Among 9 crystals of space group Imm2, one is to be found whose minimum direct gap equals 1.09 eV within a tolerance of 0.20 eV. The candidates are calculated one after another, with HSEsol in VASP. The crystal structures had been relaxed with r2SCAN before these calculations were made.

Below, each candidate is listed together with its known mean atomic mass.

| candidate | mean atomic mass (u) |
|---|---|
| Mg3Te2Se | 68 |
| GaIn2SbP2 | 81 |
| LaSc3S6 | 47 |
| Zn3Te2Se | 88 |
| SiGeO4 | 27 |
| LaSc3Se6 | 75 |
| GaIn2As3 | 87 |
| LaSc3O6 | 37 |
| SrCaSn2Se6 | 84 |

Earlier results for crystals of space group Imm2 show that those with a higher mean atomic mass mostly have a smaller minimum direct gap. This is used to guide the choice of the next candidate.

The first candidate chosen is LaSc3O6. Its minimum direct gap is calculated as 5.21 eV.

The value lies above the target. A candidate with a higher mean atomic mass is therefore needed, and SrCaSn2Se6, with 84 u, is calculated, giving 0.41 eV.

The linear estimate from the last two results is a mean atomic mass of about 77 u. Since LaSc3Se6, at 75 u, is the closest candidate remaining, it is calculated next, giving 1.40 eV.

If the last two results are joined by a straight line, the target corresponds to a mean atomic mass of roughly 78 u. Among those not yet calculated, GaIn2SbP2 (81 u) is nearest, and the result is 0.96 eV.

The search is concluded here, as this crystal gives the required value.